## The share of Nb replaced by Ta at which NbN (I4_1md) reaches a target band gap

We determine the share of Nb replaced by Ta at which NbN (I4_1md) has a band gap of 0.496 eV. The tolerance is 0.001 eV. Calculations use PBE as implemented in CP2K 2026.2. Calculations are available only at 0, 25, 50, 75 and 100 %.

We start at 25 %. This gives 0.433 eV.

The first value is too low. To learn which way to move, we run at 50 %. This gives 0.494 eV.

The previous step helped but did not reach the target. We extend to 75 %, which gives 0.497 eV.

This agrees with the target within the tolerance, and the search ends.

Between the runs, interpolation gives about 66.7 % for exactly 0.496 eV.